Calculations with r2SCAN, run in the unnamed plane-wave code, were used to find the strain along [11-20] under uniaxial stress that brings the volume per atom of Ti (hcp) to 17.367 Å³, allowing a deviation of 0.007 Å³. Calculations for this entry are available only at -1, -0.5, 0, +0.5 and +1 %.

The opening run is made at 0 % and comes out at 17.299 Å³. Given that stretching a crystal usually gives it more volume, a result that is too low calls for a move toward +1 %. The run there gives 17.371 Å³.

This result lies within the tolerance, and the search ends. By interpolation, a setting of about +0.944 % would give exactly 17.367 Å³.